### Search among crystals of space group P-4m2 for a target band gap

The aim is to find, among 8 crystals of space group P-4m2, one with a band gap of 2.70 eV, within 0.10 eV. Candidates are calculated one by one with r2SCAN+rVV10 in VASP 6.6.1. The structures used here come from an earlier relaxation with PBE. The table below lists the mean atomic mass already known for each candidate.

```json
[
  {"candidate": "HfTiS4", "mean atomic mass (u)": 59},
  {"candidate": "ZrHf3O8", "mean atomic mass (u)": 63},
  {"candidate": "HfTiO4", "mean atomic mass (u)": 48},
  {"candidate": "SrNi2Sb2", "mean atomic mass (u)": 90},
  {"candidate": "LiMg2In2Ir3", "mean atomic mass (u)": 108},
  {"candidate": "Al2GaInSb4", "mean atomic mass (u)": 91},
  {"candidate": "ZrHfTi2O8", "mean atomic mass (u)": 41},
  {"candidate": "Sr3Mg2Zr3", "mean atomic mass (u)": 73}
]
```

The choice follows a trend seen in earlier results for crystals of space group P-4m2: where the mean atomic mass is higher, the band gap is mostly smaller. For LiMg2In2Ir3, the first candidate, the band gap comes out as 0.00 eV. To bring the value up, Sr3Mg2Zr3 is taken next, with a lower mean atomic mass of 73 u. It gives 0.00 eV. Too low. The next choice is ZrHfTi2O8, whose mean atomic mass is lower at 41 u. It yields 2.73 eV. The target value 2.70 eV is met by this crystal, and the search stops.